Our goal is a maximum zone-centre phonon frequency without LO shift of 525.82 cm⁻¹, within 30.00 cm⁻¹, among 15 crystals that contain tungsten. We compute the maximum zone-centre phonon frequency without LO shift of one candidate after another with SevenNet-l3i5 in SevenNet 0.13.0.

We already know the volume per atom of each candidate from previous calculations. The values are as follows.

| candidate | volume per atom (Å³) |
|---|---|
| TiNbW2Si4 (Pmm2) | 15.0 |
| ZrW3C4 (R-3m) | 11.1 |
| Ti3WO8 (C222) | 12.4 |
| Co2ReWP2 (Pmn2_1) | 12.1 |
| W2Mo5 (C2/m) | 16.0 |
| NiW (R-3m) | 13.8 |
| WAs2 (I4/mcm) | 17.0 |
| WMoO6 (P4mm) | 14.5 |
| Re2W3 (R-3m) | 15.7 |
| TiTaWMo (Cmm2) | 16.5 |
| FeW3B8 (P3m1) | 9.0 |
| GaW4Se8 (F-43m) | 20.9 |
| Ta2Co9W (P-3m1) | 11.9 |
| WMo2 (Fmmm) | 16.0 |
| Al5GaWO12 (P1) | 9.5 |

For crystals that contain tungsten, earlier results link a larger volume per atom to a lower maximum zone-centre phonon frequency without LO shift in most cases. We let this steer the search. The first candidate is Al5GaWO12. It gives 846.89 cm⁻¹. Too high. A larger volume per atom should help, so we try NiW (13.8 Å³) and get 251.72 cm⁻¹. A linear estimate from the last two results points to a volume per atom of about 11.8 Å³. We take Ta2Co9W, at 11.9 Å³ the closest remaining candidate, and obtain 274.09 cm⁻¹. The value is too low. Next comes ZrW3C4, whose volume per atom of 11.1 Å³ is smaller, and it gives 597.45 cm⁻¹. With a target of 525.82 cm⁻¹, the results and the search rule bound the volume per atom below by 11.1 Å³ and above by 11.9 Å³. No untried candidate lies within these bounds, so the search stops after four runs without a result. The closest result is that of ZrW3C4, 597.45 cm⁻¹.